Which biaxial strain in its plane brings the minimum direct gap of ZrPtSe3S (single layer) to 0.99 eV, give or take 0.01 eV? The calculations below, done with PBE in GPAW, settle it. The available runs are at -1.5, -0.75, 0, +0.75 and +1.5 %, and computing at any other setting was not possible.

I began at 0 % and got 0.97 eV. The result falls short, but one point can't tell which way to move. At +0.75 %, the second run gives 0.99 eV. Close enough: the result is within tolerance, and two runs were needed in total.